**The strain along [0001] under uniaxial stress required for a chosen static permittivity in KNbO3 (R3m)**

We wish to determine the strain along [0001] under uniaxial stress for which KNbO3 (R3m) has a static permittivity of 25.02, allowing a tolerance of 0.50. Each trial is a calculation with PBE, carried out in VASP. The admissible settings for a run are -2, -1, 0, +1 and +2 %. No other values can be treated.

At +2 %, the initial run gives 23.01.

The first run was placed at one end of the range of settings, and its result came out too low. Only settings on one side are left to try, so the search moves to +1 %, which gives 25.19.

This lies within the tolerance of the target, and the search ends here after two runs.

Interpolated between the runs, the setting for exactly 25.02 is about +1.08 %.